We calculate the band gap of 13 crystals of space group P-3m1 with HSE06@PBE in GPAW, one candidate at a time, until one comes within 0.2 eV of 3.7 eV. The geometries going into these calculations come from a prior relaxation with PBE+D3(BJ).

Each candidate's mean atomic mass is available from the outset and is listed below.

| candidate | mean atomic mass (u) |
|---|---|
| ZrSnSe4 | 88 |
| ZrSnS4 | 56 |
| ZrHfO4 | 56 |
| CaB2I8 | 98 |
| Zr2SeS3 | 60 |
| ZrHfS4 | 66 |
| AlBN2 | 16 |
| Hf3SnSe8 | 107 |
| Mg4H2O5 | 16 |
| Zr3HfS8 | 59 |
| ZrSnO4 | 46 |
| W2SeS3 | 90 |
| Hf2SnSe6 | 106 |

In earlier results for crystals of space group P-3m1, the band gap was mostly smaller where the mean atomic mass was higher. We use that to pick the next candidate.

Our first calculation is for Zr2SeS3, with a result of 1.3 eV. That is too low, so we move to a crystal with a lower mean atomic mass: AlBN2, at 16 u. It gives 3.6 eV. That matches 3.7 eV within the tolerance, so this crystal is the one, found after two runs.